What we set out to find was the pressure that brought the minimum direct gap of SnO2 (rutile) to 2.810 eV within 0.040 eV, using G0W0@PBE calculations in VASP 6.6.1. The structures we used had already been relaxed with PBEsol, a different method from the one used here. Only the settings 0, 4, 8 and 12 GPa are admissible for the calculations.

We opened with a run at 0 GPa. It returned 2.182 eV. That first run, at the outermost setting, gave a value that was too low. Nothing lay past it, so we went the other way to 4 GPa, and the result was 2.497 eV. We drew a straight line through the last two points, which hit the target near 8.0 GPa. We ran at 8 GPa, the closest setting we had, and got 2.789 eV. This result was close enough to the target of 2.810 eV, and the search ended after three runs.

To keep track, we put all of those runs into one table, in the order we ran them.

| pressure (GPa) | minimum direct gap (eV) |
|---|---|
| 0 | 2.182 |
| 4 | 2.497 |
| 8 | 2.789 |